This entry records a search among 14 crystals that contain tin for one with a formation energy of -2.47 eV/atom, to within 0.10 eV/atom. Candidates are calculated one after another using SCAN in VASP.

The volume per atom of each candidate is known from earlier calculations and is listed below.

| candidate | volume per atom (Å³) |
|---|---|
| ZrGe2SnO8 (Cmmm) | 10.9 |
| Pd2Pt2GeSn (Pmmm) | 17.5 |
| SnSb (P6/mmm) | 27.8 |
| Sr2TiSnO6 (P4/mmm) | 12.7 |
| MgSnN2 (R3m) | 14.0 |
| GeSn2Te2Se (P-3m1) | 28.3 |
| SrSnO3 (cubic perovskite) | 13.4 |
| La2MgAu2Sn (P3m1) | 26.0 |
| Ag2AuSn (Heusler) | 18.8 |
| SiGeSn2O8 (Pmmm) | 10.4 |
| BaSnO3 (cubic perovskite) | 14.1 |
| Si3Ge3Sn2 (R3m) | 24.6 |
| Ca3SnO (Pm-3m) | 22.4 |
| HfGe2SnO8 (Cmmm) | 10.8 |

In earlier work on crystals that contain tin, crystals with a larger volume per atom have mostly shown a higher formation energy. The next candidate is chosen with this in mind.

The first calculation, for SnSb, yielded 0.10 eV/atom. Too high. Following the rule of thumb, Sr2TiSnO6 was chosen next for its smaller volume per atom of 12.7 Å³, and it gave -3.01 eV/atom. A linear estimate from the last two results placed the target at a volume per atom of about 15.3 Å³. The nearest candidate left was BaSnO3 (14.1 Å³), which gave -2.50 eV/atom. This identifies the crystal in question, and no further candidates were examined.